For HfTi3N4 (P4/mmm), we search for the biaxial strain in the (100) plane that brings the volume per atom to 10.22 Å³, allowing a deviation of 0.03 Å³. All runs use MACE-MPA-0 in MACE. Only the following settings are available for runs: -1.5, 0, +1.5 and +3 %.

At +1.5 %, the starting point, the result is 10.44 Å³. The value so far is too high. Since stretching a crystal usually gives it more volume, the next setting should be -1.5 %. The run at -1.5 % gives 10.03 Å³. From a straight line through the last two points we estimate -0.1 %. The closest setting available is 0 %, giving 10.23 Å³. This result is close enough to the target of 10.22 Å³, and we stop here after three runs.

The following table gathers each run mentioned above, arranged in the order in which it was made.

| strain (%) | volume per atom (Å³) |
|---|---|
| 1.5 | 10.44 |
| -1.5 | 10.03 |
| 0 | 10.23 |